I wanted to find out which of 11 crystals of space group Cm had a volume per atom of 27.9 Å³, within 0.6 Å³. The candidates were calculated one at a time with PET-MAD-S 1.6 in UPET. The mean atomic mass of each candidate was already known and is listed in the following table.

| candidate | mean atomic mass (u) |
|---|---|
| Li2Ga2Se3S | 52.8 |
| Ga2In3Sb2P3 | 82.0 |
| Si5Ge4SnC2 | 47.8 |
| Al2In4As3N3 | 65.0 |
| AlW3Mo2N6 | 71.2 |
| Mg3Zn6Cd3Se4S8 | 57.3 |
| Ba4Y2ScInSe10 | 93.1 |
| Zn3HgSe4 | 89.1 |
| Ga6PN5 | 43.3 |
| AlIn5As2P4 | 72.9 |
| Ga5Sb4As | 91.1 |

Earlier results showed a trend for crystals of space group Cm: those with a higher mean atomic mass mostly had a larger volume per atom. This guided which candidate was tried. The search began with AlW3Mo2N6. Its volume per atom came out as 9.9 Å³. Because the result was too low, the search turned to a higher mean atomic mass. Ba4Y2ScInSe10, with a mean atomic mass of 93.1 u, gave 29.9 Å³. A linear estimate based on the last two results gave a mean atomic mass of about 90.9 u. The closest remaining candidate, Ga5Sb4As at 91.1 u, gave 27.7 Å³. This was the crystal that was being looked for, so the search ended.